At which biaxial strain in the (001) plane does the density of states near the Fermi level of La3Ni2B2N3 (I4/mmm) reach 0.327 states/eV per atom, within 0.006 states/eV per atom? This section answers the question with r2SCAN calculations in VASP. Calculations are available only at -2.4, -1.2, 0, +1.2 and +2.4 %.

The search starts at -1.2 %, where the result is 0.386 states/eV per atom.

A value above the target after one run leaves the direction open, so the next run is placed at +1.2 %. The result is 0.331 states/eV per atom. This lies within the tolerance, and the search ends after two runs.